**Screening crystals that contain zinc for a target Debye temperature**

This section follows a search through 11 crystals that contain zinc for a Debye temperature of 246 K, with a tolerance of 10 K, where each candidate was calculated in turn with MACE-MPA-0 in MACE 0.3.16.

Previous calculations supply the mean nearest-neighbour distance for all candidates, listed in the table that follows.

```
candidate     structure  mean nearest-neighbour distance (Å)
MgZn3F8            Immm                                2.042
MgZnCd2O4        Cmc2_1                                2.052
CdZnS2            I-42d                                2.416
ZnCoTe2          P4/mmm                                2.760
MgZnCd2Se2S2       P3m1                                2.492
MgZn2Cd3O6         P31m                                2.048
Mg3ZnO4            R-3m                                2.128
Mg6ZnCdS8          Cmmm                                2.591
HfZn2SnO6        P2_1/c                                2.046
MgZn4CdO6          Cmmm                                2.131
Mg2ZnCdO4          R-3m                                2.173
```

Among crystals that contain zinc, a larger mean nearest-neighbour distance has mostly gone along with a lower Debye temperature in earlier results, which served as a guide in this search.

The first candidate is Mg2ZnCdO4, whose Debye temperature comes out as 524 K. Being too high, the result leads to Mg6ZnCdS8, a candidate with a larger mean nearest-neighbour distance of 2.591 Å. Its calculation gives 447 K. Since the result lies above the target, the next candidate has a larger mean nearest-neighbour distance. It is ZnCoTe2, at 2.760 Å, and it gives 234 K. No untried candidate lies in the range where the search now points. The results so far, read together with the guiding rule, indicate a mean nearest-neighbour distance between 2.591 Å and 2.760 Å for the wanted crystal, and every candidate not yet computed lies outside it. The search therefore concludes here, with ZnCoTe2 at 234 K as the closest result.